This memo reports a search among 12 crystals of space group Pmmm for one with a density of 6.0 g/cm³, to within 0.4 g/cm³. Candidates are calculated one after another with LDA using GPAW 26.7.0. Already available for all candidates is the mean atomic mass, shown below.

| candidate | mean atomic mass (u) |
|---|---|
| Al8CuAg6Pt | 70.1 |
| HfTi3Si4 | 54.3 |
| NbCoIrRu | 111.3 |
| Mg3SiTe | 45.7 |
| MnFeNi4Pt2 | 92.0 |
| TiTaRe2 | 150.3 |
| Zn3GeTe | 79.3 |
| MgCoO2 | 28.8 |
| Pt3SnS4 | 104.0 |
| AlCuAgPt | 98.4 |
| Al5Cu | 33.1 |
| SrHfMn2Ga10 | 76.7 |

Guided by earlier results for crystals of space group Pmmm, where a higher mean atomic mass mostly came with a higher density, the search picks candidates accordingly. First up is TiTaRe2, at 16.7 g/cm³. Too high. Moving to a lower mean atomic mass, the next candidate is Al8CuAg6Pt (70.1 u), which gives 7.7 g/cm³. Linear estimate from the last two results: a mean atomic mass of about 55.0 u. The closest candidate left is HfTi3Si4, at 54.3 u, which yields 6.2 g/cm³. That matches the target of 6.0 g/cm³, and the search ends after three runs.